## Finding the biaxial strain in the (0001) plane at which ZnCdO2 (P3m1) reached a chosen volume per atom

Our goal was a volume per atom of 14.234 Å³, within 0.020 Å³, for ZnCdO2 (P3m1). The question was which biaxial strain in the (0001) plane gave this, and we found out by calculation with PBE in GPAW. We restricted ourselves to -2.25, -1.5, -0.75 and 0 %, because no calculations could be carried out at any other setting.

At 0 %, the first calculation gave 14.477 Å³.

At this point the value was too high. We knew that stretching a crystal usually gives it more volume, so we chose −1.5 % as the next setting, on the side that this pointed to. It gave 14.238 Å³. This was within the tolerance, so the search stopped here.